**Finding a crystal with a set longitudinal speed of sound among crystals of space group I4_1/amd**

The question was which of 14 crystals of space group I4_1/amd has a longitudinal speed of sound of 3.6 km/s, within 0.2 km/s. We calculated the longitudinal speed of sound for one candidate at a time with PET-OMAD-S in UPET.

The table below lists the mean nearest-neighbour distance of each candidate, taken from earlier calculations.

```
candidate  mean nearest-neighbour distance (Å)
LiInO2                                  2.1712
WB                                      2.0978
CaWO4                                   1.8776
InPO4                                   1.6645
GeO2                                    1.8745
HfO2                                    2.0465
SiSn2                                   2.7885
MoB                                     2.0827
SnSiO4                                  1.7124
Ge2Sn                                   2.5464
CrB                                     1.9532
Sb2Se                                   2.8440
SrSi2                                   2.5989
LaVO4                                   1.8381
```

The choice followed earlier results for crystals of space group I4_1/amd, in which a larger mean nearest-neighbour distance was mostly accompanied by a lower longitudinal speed of sound.

For CrB, the first candidate, the result was 9.2 km/s.

The value was above the target. We moved to a larger mean nearest-neighbour distance and took Sb2Se (2.8440 Å), which gave 3.7 km/s.

The result was within the tolerance, and the search ended with this crystal.